**AlGaInN3 (Cm): determination of the biaxial strain in the (001) plane that yields a target mean nearest-neighbour distance**

It is to be determined at which biaxial strain in the (001) plane the mean nearest-neighbour distance of AlGaInN3 (Cm) reaches 1.935 Å, within 0.002 Å. This is answered by calculations with PET-OMat-S+D3(BJ) in UPET 0.3.1. Runs are restricted to the settings -1.5, 0, +1.5 and +3 %.

Starting at 0 %, the first result is 1.945 Å.
Because stretching a crystal usually moves its atoms apart and the current value is too high, −1.5 % is chosen for the next run. It yields 1.935 Å.
The target is thereby met within the tolerance, so no further runs are made.